Identifying a crystal with a chosen density among crystals that contain zirconium

This search targets a density of 6.0 g/cm³, within 0.2 g/cm³, among 12 crystals that contain zirconium. Each candidate is calculated separately with SevenNet-0 in SevenNet 0.13.0. Each candidate's mean atomic mass, known in advance, is given in the table.

| candidate | mean atomic mass (u) |
|---|---|
| Ba3ZrTi2O9 (P-3m1) | 50 |
| ZrTiPb2O6 (P4/mmm) | 65 |
| Zr3VC4 (Pm-3m) | 47 |
| CaZrAl2O6 (R32) | 28 |
| ZrSiGe2O8 (P3) | 33 |
| ZrGe2SnO8 (Cmmm) | 40 |
| Zr3Sn (Fm-3m) | 98 |
| ZrHfW2C4 (C2/m) | 86 |
| Zr3Ga (Cu3Au type) | 86 |
| ZrCoBi (half-Heusler) | 120 |
| MgZrO3 (Cm) | 33 |
| ZrHfO4 (Pnc2) | 56 |

The choice of the next candidate follows a trend seen in earlier results for crystals that contain zirconium: a higher mean atomic mass mostly accompanies a higher density.

First, Zr3VC4 is calculated, yielding 6.3 g/cm³.

Too high: the next candidate needs a lower mean atomic mass. ZrGe2SnO8, at 40 u, yields 5.9 g/cm³.

This crystal meets the target of 6.0 g/cm³ within the tolerance, so the search stops here.